Target: a band gap of 4.114 eV for SiC2N4 (Pn-3m), within 0.005 eV. Calculations with PBEsol in VASP search over biaxial strain in the (111) plane. Runs can be made at 0, +1.2, +2.4 and +3.6 % and at no other settings.

Run one: 0 %, with 4.214 eV.

The first run used the extreme setting and gave a value that is too high, so only settings on one side remain. The next is +1.2 %, which gives 4.199 eV.

Going further in the same direction, to +2.4 %, gives 4.182 eV.

The step helped but fell short. A run further on, at +3.6 %, yields 4.114 eV.

The result lies within tolerance, and the search is complete after four runs.